The ionisation energy of films with (010) faces and the selection of a candidate

Among 10 films with (010) faces, the aim is to find one with an ionisation energy of 5.567 eV, within 0.070 eV, calculating one candidate at a time with PBEsol in GPAW.

Earlier calculations give the band gap of each candidate, as listed below.

| candidate | crystal structure | film | band gap (eV) |
|---|---|---|---|
| ZnCl2(010) | Pna2_1 | 11.7 Å | 3.497 |
| ZnCd2Te2Se(010) | Imm2 | 8.8 Å | 1.161 |
| Ge2TeS(010) | Cm | 10.0 Å | 0.538 |
| ZnSiS3(010) | Cc | 16.7 Å | 1.691 |
| Al3Ga2InAs6(010) | Cm | 12.2 Å | 0.875 |
| CsI3(010) | Pnma | 6.8 Å | 1.939 |
| BaTiAg2Se4(010) | I222 | 7.5 Å | 1.276 |
| KIO3(010) | P2_1/m | 9.6 Å | 3.366 |
| Bi2Sb2Te5Se(010) | Cm | 4.3 Å | 1.191 |
| Rb2K3Cl5(010) | C2/m | 10.7 Å | 4.324 |

As earlier results for films with (010) faces show, those with a larger band gap tend to have a higher ionisation energy, which serves as a guide in choosing candidates.

1. The first candidate is CsI3(010), with an ionisation energy of 5.753 eV.
2. To bring the value down, the next candidate is ZnSiS3(010), whose band gap is smaller at 1.691 eV. The result is 6.001 eV.
3. Moving away from the target, the result for ZnSiS3(010) runs against the rule of thumb, and band gap evidently is not all that counts. The search goes on. Next comes Al3Ga2InAs6(010), chosen for its smaller band gap of 0.875 eV because the last result was too high, and it yields 5.173 eV.
4. The last two results, joined by a straight line, point to a band gap of about 1.263 eV. With 1.276 eV, BaTiAg2Se4(010) comes closest of the remaining candidates. Its result is 5.614 eV.

Here the tolerance is met, and this crystal is the one that was looked for.